Debye temperature as a selection criterion for crystals of space group F-43m

This entry seeks a crystal with a Debye temperature of 474 K, within 20 K, among 8 crystals of space group F-43m. Each candidate is calculated in turn with PET-MAD-S 1.6+D3(BJ), using UPET 0.3.1.

For each candidate, the mean nearest-neighbour distance has already been calculated. The values are as follows.

| candidate | mean nearest-neighbour distance (Å) |
|---|---|
| CsRbSnCl6 | 2.71 |
| TiSi4GeN8 | 1.88 |
| SiGe5N8 | 1.87 |
| LiTiAlPd | 2.64 |
| Si4GePbN8 | 1.89 |
| LiHfAlPd | 2.71 |
| LiZrAlPd | 2.73 |
| HfSi4GeN8 | 1.88 |

In earlier results for crystals of space group F-43m, those with a larger mean nearest-neighbour distance have mostly shown a lower Debye temperature. The search makes use of this.

For Si4GePbN8, the first candidate, the Debye temperature comes out at 777 K. The result exceeds the target. The next candidate is therefore LiTiAlPd, whose mean nearest-neighbour distance is larger at 2.64 Å, and it yields 471 K. With the target of 474 K met within the tolerance, the search ends here, after two runs, with this crystal.